### Target elastic constant C44 within crystals that contain vanadium

Which of 12 crystals that contain vanadium has an elastic constant C44 of 61.00 GPa, within 7.00 GPa? The elastic constant C44 is calculated with LDA in VASP 6.6.1, one candidate at a time. Earlier calculations give the following formation energy for the candidates.

| candidate | structure | formation energy (eV/atom) |
|---|---|---|
| VZn3 | Cu3Au type | -0.077 |
| NbV | CsCl type | 0.062 |
| VO2 | rutile | -2.767 |
| Sc2VN3 | P-3m1 | -2.031 |
| NaVSeS | P-6m2 | -1.075 |
| Mg2VO4 | spinel | -2.906 |
| VMo | CsCl type | -0.136 |
| VC | rock salt | -0.534 |
| Ta2VN3 | R32 | -1.556 |
| VCr | CsCl type | -0.093 |
| V3Al3N8 | P-6 | -1.147 |
| Ta2VN3 | P-6 | -1.460 |

Among crystals that contain vanadium, a higher formation energy has mostly gone with a lower elastic constant C44 in earlier results, and the choice follows this. The search starts with VC, which gives 200.81 GPa. That is too high, so a crystal with a higher formation energy is next: NbV, at 0.062 eV/atom. It gives 0.60 GPa. On a straight line through the last two points, the target lies near a formation energy of -0.118 eV/atom. VMo (-0.136 eV/atom) is nearest and yields 56.86 GPa. With this result the search is complete: this crystal meets 61.00 GPa.